A search among crystals of space group R3m for a chosen transverse speed of sound

Among 12 crystals of space group R3m, I looked for one with a transverse speed of sound of 2.094 km/s, within 0.080 km/s, calculating the transverse speed of sound with PET-OMat-S in UPET for one candidate at a time.

For all candidates the mean atomic mass was already available, as follows:

```
candidate    mean atomic mass (u)
Al3In2Sb4P                     83
HfFe2MoSb2                    105
GaIn4Sb3P2                     96
Ti3VWC5                        44
AuSnTeSe                      131
Y3AlInN5                       48
Al8SbAs2P5                     40
TiCoPt3Si10                    65
TiCrSiC                        35
In8SbAs2P5                     84
MgCd4Te4Se                    106
Ga8SbAs2P5                     62
```

For crystals of space group R3m, earlier results indicate that the transverse speed of sound is mostly lower where the mean atomic mass is higher. The choice of candidates followed this.

1. Starting with MgCd4Te4Se, I obtained a transverse speed of sound of 1.586 km/s.
2. To bring the value up, the next crystal needed a lower mean atomic mass. I took In8SbAs2P5, with 84 u, and the result was 2.267 km/s.
3. A straight line through the last two results puts the target at a mean atomic mass of about 90 u. Of the candidates left, GaIn4Sb3P2 comes nearest, at 96 u, and it gave 2.073 km/s.

This crystal is therefore the one sought, found after three runs.